### Locating a prescribed ionisation energy among films with (11-20) faces

Among 12 films with (11-20) faces, a crystal is sought whose ionisation energy lies within 0.100 eV of 6.059 eV. The ionisation energy is obtained candidate by candidate from PBE calculations in GPAW. The band gap of each candidate is known from earlier calculations and is listed below.

```
candidate           crystal structure    film  band gap (eV)
Ge3C(11-20)                    P6_3mc   9.1 Å           0.21
CaCuP(11-20)                 P6_3/mmc   8.1 Å           0.73
Zn2CdO3(11-20)                   P3m1   5.1 Å           1.18
Al2BiAs(11-20)                   P3m1  10.7 Å           0.78
Ba2SO(11-20)                     P3m1   9.2 Å           2.14
TiZnO3(11-20)                     R3c   7.7 Å           2.63
AlGaSbAs(11-20)                   R3m   6.3 Å           0.15
In2PN(11-20)                     P3m1   7.8 Å           0.65
MgSiN2(11-20)                    P3m1   9.3 Å           1.72
MgCd3Te2Se2(11-20)               P3m1   4.5 Å           2.33
ZnBeSe2(11-20)                   P3m1   5.8 Å           2.41
RbAsF6(11-20)                     R-3   3.9 Å           5.38
```

The choice among the candidates draws on earlier results for films with (11-20) faces, in which those with a larger band gap mostly also have a higher ionisation energy. The first candidate is CaCuP(11-20), whose ionisation energy comes out as 3.676 eV. The last result is too low, so a crystal with a larger band gap was taken next: TiZnO3(11-20), with a band gap of 2.63 eV. It gave 7.010 eV. Joining the last two results by a straight line gives a band gap of about 2.09 eV for the target. Among those left, Ba2SO(11-20) (2.14 eV) is nearest, and its result was 3.888 eV. From a linear estimate through the last two points, a band gap of about 2.48 eV is expected to meet the target. ZnBeSe2(11-20), with 2.41 eV, lies closest, and it gave 6.003 eV. This crystal is therefore the one sought, and the search is concluded after four runs.